### Setting the mean nearest-neighbour distance of TaMo (Cmmm) by varying the thickness of a film with (100) faces

The task is to find the thickness of a film with (100) faces at which TaMo (Cmmm) has a mean nearest-neighbour distance of 2.6872 Å, to within 0.0020 Å. Each run uses PET-OMAD-S in UPET 0.3.1. Runs can only be done at 6.5, 8.1, 9.7 and 11.3 Å. Nothing in between is available.

We start at 9.7 Å and obtain 2.6809 Å. Too low so far, and one run alone gives no direction. At 6.5 Å, the second run yields 2.6435 Å.

Moving in the opposite direction, to 11.3 Å, gives 2.6866 Å. That is close enough to the target of 2.6872 Å, so the search stops here after three runs.